**BN (zinc blende): steering its isotopically pure lattice thermal conductivity at 300 K with the pressure**

Calculations with PET-OMat-S in UPET are used to find the pressure at which the isotopically pure lattice thermal conductivity at 300 K of BN (zinc blende) comes to 1732 W/(m K), within 20 W/(m K). The available runs cover 0, 4, 8 and 16 GPa and nothing in between.

At 4 GPa, the first calculation yields 1651 W/(m K).
The result lies below the target, and one run cannot tell whether to raise or lower the setting. A second run at 8 GPa probes this and gives 1731 W/(m K).
This lies close enough to the target to end the search.